We search among 8 crystals of space group P4/mmm for one with a density of 6.6 g/cm³. A difference of 0.2 g/cm³ is allowed. Each candidate is calculated in turn with PBEsol in VASP.

The known values of the mean atomic mass are these:

```
candidate     mean atomic mass (u)
Zr3InCN3                        55
MnAl2Co                         42
HfSn2Pb3O9                      79
CoPtSi2                         78
Ca3ZrTi2O9                      30
Ba2TeSe                        120
Cd2Pb2TeSe2S                   120
Ta2CoRu                        130
```

We choose the next candidate with a rule from earlier results. For crystals of space group P4/mmm, the density is mostly higher when the mean atomic mass is higher.

We start with Ca3ZrTi2O9. The result is 4.1 g/cm³. The value is below the target. Next comes MnAl2Co, whose mean atomic mass is higher at 42 u. The result is 5.9 g/cm³. Linear estimate puts the mean atomic mass at about 47 u, so Zr3InCN3 (55 u) is next. It gives 7.5 g/cm³. After three runs, the search stops. The results and the search rule point to a mean atomic mass between 42 u and 55 u. None of the remaining candidates lies there. The nearest value came from MnAl2Co: 5.9 g/cm³.